Out of 12 crystals that contain palladium, which one comes to a minimum direct gap of 3.4 eV, within 0.1 eV? We check the candidates one after another with GLLB-SC in GPAW. The structures themselves were not relaxed in these calculations. That step had been done earlier with PBEsol.

The table below gives the mean atomic mass, which is known for all candidates:

```
candidate       structure  mean atomic mass (u)
TiPdSi       half-Heusler                  60.8
PdPtBr4                Pc                 103.5
Ti4PdPt3Sn4         P-43m                 113.2
HfPdSn       half-Heusler                 134.5
ZrPdSn       half-Heusler                 105.5
ScPdSb       half-Heusler                  91.0
PdPtSe4            P2_1/c                 102.9
FePdAs2Se2           P2_1                  78.3
Rb2PdF6             Fm-3m                  43.5
K2PdC2              P-3m1                  41.7
CdPdF6                R-3                  41.6
PdPtI4                 Pc                 134.8
```

Earlier results for crystals that contain palladium offer a useful guide: those with a higher mean atomic mass mostly have a smaller minimum direct gap. Our first calculation, for K2PdC2, gives 3.2 eV. The value lies below the target. A crystal with a lower mean atomic mass should help, so CdPdF6 (41.6 u) is next, giving 3.4 eV. This crystal fits the target of 3.4 eV, and the search ends here.